Search over share of O replaced by S for Ba2ZrHfO6 (P4/mmm). Target density: 5.63 g/cm³ within 0.10 g/cm³. Each run is a PBE calculation in GPAW. The available settings are 0, 16.7, 50, 91.7 and 100 %. No others can be run.

First setting 0 %. The value comes out as 7.08 g/cm³. An extreme setting was used for the first run. The value it gave was too high. The search can only move one way from there. 50 % came next. It gave 5.60 g/cm³. This is within the tolerance. The search ends here. By interpolation, the setting for exactly 5.63 g/cm³ is about 48.99 %.